# Crystals that contain iodine: search for a prescribed effective hole mass

This section describes a search among 9 crystals that contain iodine for one whose effective hole mass equals 0.87 mₑ, within 0.03 mₑ. Each candidate is calculated individually with PBE in FLEUR MaX-R8.1. The following table gives the band gap of each candidate, taken from previous calculations.

```
candidate,structure,band gap (eV)
RbAgIBr,R3m,2.10
Sr2H3I,P-3m1,2.09
CsRbLi4I6,C2/m,3.62
KTlI2,P-3m1,2.97
Na3IO,Pm-3m,2.00
Ag3IBr2,P-3m1,0.64
K3IBr2,P-3m1,3.69
RbKIBr,P4/mmm,3.98
NaAgIBr,R3m,1.93
```

Earlier results for crystals that contain iodine show that those with a larger band gap mostly have a larger effective hole mass. This relation is used to guide the choice of candidates.

Sr2H3I is taken as the first candidate. The calculated effective hole mass is 0.34 mₑ. This is too low, so a crystal with a larger band gap is chosen next: K3IBr2, with a band gap of 3.69 eV. It gives 1.54 mₑ. A straight line through the last two results places the target at a band gap of about 2.80 eV. Of the remaining candidates, KTlI2 comes closest, at 2.97 eV, and gives 1.23 mₑ. From the last two results, a linear estimate indicates a band gap of approximately 2.13 eV. The next candidate is therefore RbAgIBr (2.10 eV), with the result 0.89 mₑ. This is the crystal that was sought, and the search concludes here.